Among 11 crystals of space group P4mm that contain oxygen, a crystal with a mean nearest-neighbour distance of 2.16 Å, within 0.01 Å, was sought. Candidates were calculated one after another using rev-vdW-DF2 in CP2K 2026.2. For each candidate, the mean atomic mass was known beforehand:

```
candidate	mean atomic mass (u)
CuSnO2	53.56
V2TeI2O	83.21
CdSn3O4	66.57
ZrTiPb2O6	64.95
SrTiO3	36.70
BaTiO3	46.64
HfSnPb2O6	80.76
CuSn3O4	60.46
CaTiO3	27.19
CdSnO2	65.78
PbTiO3	60.61
```

Earlier results for crystals of space group P4mm that contain oxygen showed that those with a higher mean atomic mass mostly had a larger mean nearest-neighbour distance. This guided the choice of candidates.

1. The search began with CdSn3O4, whose mean nearest-neighbour distance came out as 2.26 Å.
2. The value was too high. The search moved to a lower mean atomic mass with CuSnO2 (53.56 u), which gave 2.05 Å.
3. The last two results, joined by a straight line, suggested a mean atomic mass of about 60.37 u. The next run was therefore for CuSn3O4, at 60.46 u, and gave 2.16 Å.

This crystal was accepted as the one sought, which ended the search.